Selection of a crystal with a chosen density from crystals of space group C2/c

Which of 10 crystals of space group C2/c has a density of 14.51 g/cm³, within 0.40 g/cm³? The density is calculated with EAM in LAMMPS 22 Jul 2025, one candidate at a time. The candidates and their known mean atomic masses are listed here.

```
candidate  mean atomic mass (u)
AgAuPt                   166.64
NiPd3                     94.49
Ag2Au                    137.57
AuPt2                    195.71
TaW2Mo                   161.15
Fe2Pd                     72.70
Co2Pd                     74.76
AlCuAg2                   76.57
AuPt3                    195.55
TiTa2W                   148.40
```

In earlier results for crystals of space group C2/c, the mean atomic mass and the density mostly rise together: a higher mean atomic mass comes with a higher density. The search uses this.

1. Starting with AuPt3, the result is 20.08 g/cm³.
2. This is too high, so a crystal with a lower mean atomic mass is next: Ag2Au, with 137.57 u. It gives 13.61 g/cm³.
3. A straight line through the last two results puts the target at a mean atomic mass of about 145.64 u. Of the remaining candidates, TiTa2W is nearest, with 148.40 u. It gives 14.27 g/cm³.

This is the crystal sought. The search ends after three runs.